Here the search runs over crystals, not settings: 13 crystals of 5 elements, each calculated in turn with SCAN in VASP, until one has a band gap of 0.6 eV within 0.1 eV. The structures themselves were relaxed with HSE06, not with the method used for the values.

We already have the mean atomic mass for all of them, as listed below.

| candidate | structure | mean atomic mass (u) |
|---|---|---|
| Na2InH4ClO4 | P4/nmm | 22 |
| Zr2HfTiS6O2 | C2 | 53 |
| Zr2HfTiS4O4 | C2 | 50 |
| Sc2AlGa4InAs8 | Pm | 69 |
| BaCaRuBO6 | F-43m | 39 |
| Al5Ga2InSb4As4 | P1 | 73 |
| Zr2HfTiS2O6 | C2 | 47 |
| Na2InH4BrO4 | P4/nmm | 26 |
| BaCaGaRuO6 | F-43m | 44 |
| ScAlGa4In2As8 | Pm | 74 |
| BaCaAlRuO6 | F-43m | 40 |
| Na2InH4O4F | P4/nmm | 21 |
| Na2InH4IO4 | P4/nmm | 30 |

Earlier results show a rule for crystals of 5 elements: if the mean atomic mass is higher, the band gap is mostly smaller. The choice follows this rule. The first candidate is Na2InH4IO4, with a band gap of 3.6 eV. That is too high, so the next crystal should have a higher mean atomic mass: Sc2AlGa4InAs8, with 69 u. It gives 0.6 eV. That is close enough to the target of 0.6 eV, so this crystal is the answer.